**Locating the share of C replaced by N at which TiC (rock salt) attains a given mean nearest-neighbour distance**

The aim was to find the share of C replaced by N for which TiC (rock salt) has a mean nearest-neighbour distance of 2.123 Å, to a tolerance of 0.002 Å. Calculations were carried out with PBEsol in VASP 6.6.1. Runs are available at 0, 25, 50, 75 and 100 % and at no other settings.

We began at 0 %, which yielded 2.147 Å.

An extreme setting was used for the first run, and its value exceeded the target. The remaining candidates therefore all lay to one side of it. Moving to 50 % gave 2.122 Å. The result is within the tolerance, and no further runs were needed. In total the search took two runs.